Here we search for the strain along [1-100] under uniaxial stress that gives Sc2TeSe (P3m1) a mean nearest-neighbour distance of 2.7618 Å, within 0.0009 Å, using PBE+D3(BJ) in the unnamed plane-wave code. Only the settings -2.25, -1.5, -0.75 and 0 % are available for runs.

A first run at −0.75 % gives 2.7644 Å.

Because stretching a crystal usually moves its atoms apart, a value that is too high points to −1.5 %. That run gives 2.7597 Å. Neither −1.5 % nor −0.75 % lands within the tolerance, although their results lie on either side of 2.7618 Å. Of the two, −1.5 % comes closest, with 2.7597 Å. Linear interpolation suggests the target would be met at about −1.16 %.